A search of crystals of space group R-3m that contain nickel for a target density

In this example we ask which of 11 crystals of space group R-3m that contain nickel has a density of 6.09 g/cm³, within 0.40 g/cm³. The density is calculated for one candidate at a time, using LDA in SIESTA 5.4.2.

To guide the search we use the mean atomic mass, which is known for each candidate and shown in the following table.

| candidate | mean atomic mass (u) |
|---|---|
| CoNi4Si10 | 38.30 |
| Y2Ni3S2 | 59.72 |
| NiW | 121.27 |
| Mg2GaNi3 | 49.07 |
| NiIrSi4 | 60.54 |
| FeNi | 57.27 |
| Al4CoNiRu2 | 53.46 |
| CoNiMo2Si2 | 60.95 |
| Li4Fe3NiO8 | 23.87 |
| NiAu | 127.83 |
| Ni2SeO | 53.09 |

Earlier results for crystals of space group R-3m that contain nickel show that those with a higher mean atomic mass mostly have a higher density. We use this trend to guide our choice.

The first candidate is FeNi, with a calculated density of 9.20 g/cm³. Since the value is too high, the next candidate should have a lower mean atomic mass. We take Li4Fe3NiO8 (23.87 u) and find 5.11 g/cm³. A straight line through the last two results places the target at a mean atomic mass of about 31.87 u. Of the remaining candidates, CoNi4Si10 comes nearest, with 38.30 u, and it gives 5.02 g/cm³. The result for CoNi4Si10 has moved away from the target, contrary to the rule of thumb. This shows that the mean atomic mass is not the only factor that matters. We are below the target, so we look for a higher mean atomic mass. The choice falls on Mg2GaNi3, with 49.07 u, which gives 6.25 g/cm³. With this result we have found the crystal we were looking for, and no further candidates need to be examined.